Aim: to find the biaxial strain in the (010) plane at which the density of WMo3Te8 (Imm2) reaches 8.029 g/cm³, within 0.020 g/cm³. Method: rev-vdW-DF2 calculations in VASP 6.6.1. The protocol allows calculations at -2, -1, 0, +1 and +2 % and at no intermediate or further settings.

Run 1, at 0 %, gives 8.139 g/cm³. The current result is too high. It is known that stretching a crystal usually lowers its density, so the search moves to +1 %, where the value is 8.020 g/cm³.

With 8.020 g/cm³, the run at +1 % satisfies the target, so the search stops here after two runs. Exactly 8.029 g/cm³ would, by interpolation, correspond to about +0.92 %.